**Determination of the biaxial strain in the (001) plane at which Ba2CaMoO6 (Fm-3m) attains a prescribed mean nearest-neighbour distance**

The following question is considered: at which biaxial strain in the (001) plane is a mean nearest-neighbour distance of 2.144 Å obtained for Ba2CaMoO6 (Fm-3m), within 0.002 Å? It is answered by calculations with PBE in VASP. The settings open to calculation are restricted to -3, -1.5, 0, +1.5 and +3 %.

A first calculation is made at +3 %, giving 2.190 Å. The value obtained so far is too high. Since stretching a crystal usually moves its atoms apart, the next run is made at +1.5 %, which gives 2.186 Å. The last step went in the right direction but not far enough, so the next run is made at 0 %. It gives 2.183 Å. The target has been approached but not reached, and the next run is accordingly made further on, at −3 %. The result is 2.143 Å. The deviation from the target of 2.144 Å is within the tolerance, so the search stops here, after four runs in all. By interpolation between the calculated points, exactly 2.144 Å would be obtained at about −2.92 %.